Among 9 point defects in crystals that contain phosphorus, we look for one that reaches a change in volume per atom of 1.551 %, within 0.200 %, calculating each candidate with PET-OMat-S+D3(BJ) in UPET.

Earlier calculations provide the following values of the distance to the site's neighbours for the candidates.

```
candidate,crystal structure,defect,mean distance to neighbours (Å)
AlInP2,R3m,"25% Ge, −2.4% biaxial strain in the (0001) plane",2.607
ZnSnP2,I-42d,"Nb-doped, cell of 32 atoms",2.415
In2AsP,P3m1,8.33% Si,2.546
KNiPS4,P4_2/mnm,"Cs-doped, cell of 28 atoms",3.537
Ga3Sb2P,P3m1,"Se-doped, cell of 36 atoms",2.651
AlGa3P4,P-43m,"Cd-doped, cell of 32 atoms",2.499
AlGaAsP,Fmm2,25% Ni,2.280
Al2GaInP4,Pm,"Hg-doped, cell of 32 atoms",2.496
AlGa4P5,R3m,"Si-doped, cell of 30 atoms",2.379
```

Earlier results for point defects in crystals that contain phosphorus show that those with a larger distance to the site's neighbours mostly have a larger change in volume per atom, and this guides the choice of the next candidate.

1. We begin with AlGaAsP with 25% Ni and obtain -2.488 %.
2. This is too low, so the next candidate has a larger distance to the site's neighbours: Se-doped Ga3Sb2P, with 2.651 Å. It gives 1.484 %.

So the search ends here, with the crystal it looks for.